This section finds the pressure that gives CoPd (R-3m) a lattice parameter a of 2.6313 Å, within 0.0010 Å. All runs used PBEsol as implemented in Quantum ESPRESSO. Only 0, 1.5, 3, 4.5 and 6 GPa are available as settings for the runs.

A first calculation at 0 GPa yields 2.6436 Å.

It is known that pressure usually shortens the lattice parameters. The result so far was too high, so the next setting was 3 GPa. This gave 2.6318 Å. This is within the tolerance, and the search ends.